Which pressure gives NaAgHgO2 (I4mm) a lattice parameter c of 13.2567 Å, within 0.0200 Å? Calculations with PBEsol, carried out in Quantum ESPRESSO 7.5, settle this. Runs can be carried out at 0, 2.5, 5 and 7.5 GPa, and at no other setting.

The first setting tried is 0 GPa. It gives 13.3961 Å. The value so far is too high. It is known that pressure usually shortens the lattice parameters. The next run therefore uses 2.5 GPa, which gives 13.2696 Å. This result is within the tolerance. No further run is needed.